Which of 10 crystals that contain nitrogen has a band gap of 4.7 eV, within 0.2 eV? The band gap is calculated with SCAN+rVV10 in VASP, one candidate at a time. Values of the mean nearest-neighbour distance, taken from earlier calculations, are listed for all candidates.

```
candidate            mean nearest-neighbour distance (Å)
Y2CN2O2 (P-3m1)                                    1.792
HfTiN2 (R-3m)                                      2.179
Cd2HgC3N6 (C2/m)                                   1.516
KN2 (I4/mmm)                                       1.676
LaN (P6_3/mmc)                                     2.469
BN (P-6m2)                                         1.442
HgCN2 (R-3m)                                       1.526
MgCN2 (R-3m)                                       1.462
AlGaPN (Pmc2_1)                                    2.038
Al2InSi3C3N3 (P31m)                                1.860
```

The choice is guided by earlier results for crystals that contain nitrogen: a larger mean nearest-neighbour distance usually comes with a smaller band gap.

HgCN2 is calculated first and gives 0.9 eV.

The value falls short of the target, so the next candidate has a smaller mean nearest-neighbour distance. BN, at 1.442 Å, gives 4.8 eV.

This is within the tolerance, and the search stops at this crystal after two runs.